We have 12 crystals that contain tellurium. We want one whose effective hole mass is 0.200 mₑ, give or take 0.050 mₑ. The effective hole mass comes from LDA calculations in GPAW 26.7.0, one crystal after another. Before these calculations, the structures had been relaxed with PBE+D3(BJ).

Here is the minimum direct gap for each candidate, taken from earlier calculations.

| candidate | structure | minimum direct gap (eV) |
|---|---|---|
| Mo4TeSe6S | Pm | 1.0 |
| W4TeSe7 | Cm | 1.1 |
| Li2TeO3 | C2/c | 3.5 |
| MoTeSe | R3m | 1.3 |
| Sc2Sb2Te3S3 | Cm | 0.8 |
| W2TeS3 | P3m1 | 1.1 |
| Al2TeSe | Cm | 1.0 |
| WMoTe4 | Cm | 0.9 |
| WMoTe2Se2 | P3m1 | 1.2 |
| ScBi2SbTe4Se2 | Pm | 0.7 |
| Mo4TeSeS6 | Pm | 1.1 |
| Ga5InTe6 | Cm | 0.6 |

We use a trend from earlier results. In crystals that contain tellurium, the effective hole mass is mostly larger when the minimum direct gap is larger.

The first candidate is W2TeS3. Its effective hole mass comes out at 0.779 mₑ. The result is above the target. Next: a crystal with a smaller minimum direct gap, namely Ga5InTe6 (0.6 eV). Result: 0.223 mₑ. This crystal meets the target of 0.200 mₑ. The search ends after two runs.